Which of these 11 crystals of space group P6/mmm has a density of states near the Fermi level of 0.115 states/eV per atom, within 0.020 states/eV per atom? We calculate the density of states near the Fermi level one candidate at a time with WC in SIESTA 5.4.2. We already have the mean nearest-neighbour distance for all candidates from earlier calculations. Here they are.

```
candidate,mean nearest-neighbour distance (Å)
SrAg5,2.8907
LuB2,2.1073
Li4CuAsF3,2.0059
YZn3C2,2.3511
HfTiB4,1.9997
MgB2,2.0234
ZrC2,2.0405
ZrP2,2.5423
ScB2,2.0447
LaFe3Sn2,2.7400
HfNbB4,2.0240
```

Among crystals of space group P6/mmm, a larger mean nearest-neighbour distance has mostly gone with a higher density of states near the Fermi level in earlier results. That guides which candidate we try.

The first candidate is HfNbB4, and its density of states near the Fermi level comes out as 0.226 states/eV per atom. Too high, which points to a smaller mean nearest-neighbour distance. HfTiB4, at 1.9997 Å, gives 0.126 states/eV per atom. The search stops with this crystal, since it is the one we were looking for.